Screening crystals of four elements for a target formation energy

Among 12 crystals of four elements, we seek one with a formation energy of -0.84 eV/atom ± 0.05 eV/atom, computing candidates in turn with PBEsol using VASP 6.6.1.

Earlier calculations give the mean nearest-neighbour distance of each candidate:

| candidate | structure | mean nearest-neighbour distance (Å) |
|---|---|---|
| FeCo2Ni2Pd3 | Pm | 2.5145 |
| In3SbAsP | Imm2 | 2.6399 |
| InAgAu4Sn6 | P3m1 | 2.8138 |
| Al3CoNiCu | Pm | 2.4692 |
| HfSi2SnO8 | Cmmm | 1.8424 |
| Hg5PbSe4S2 | Cm | 2.6103 |
| Tl2GeSnCl6 | P4/mmm | 2.8066 |
| Hf3Ti3Al2C4 | P-3m1 | 2.2861 |
| In4Ag3Au2Sn | Amm2 | 2.9367 |
| ZrTiMoN3 | P3m1 | 2.1525 |
| CsRbAu2Te2 | Pmm2 | 2.9624 |
| Ti2AlPt2As | Pmn2_1 | 2.5151 |

For crystals of four elements, earlier results link a larger mean nearest-neighbour distance mostly to a higher formation energy. This guides the selection.

The first candidate, In3SbAsP, gives -0.12 eV/atom. The value is too high. Hf3Ti3Al2C4, with a smaller mean nearest-neighbour distance (2.2861 Å), gives -0.82 eV/atom. This crystal meets the target of -0.84 eV/atom, ending the search after two runs.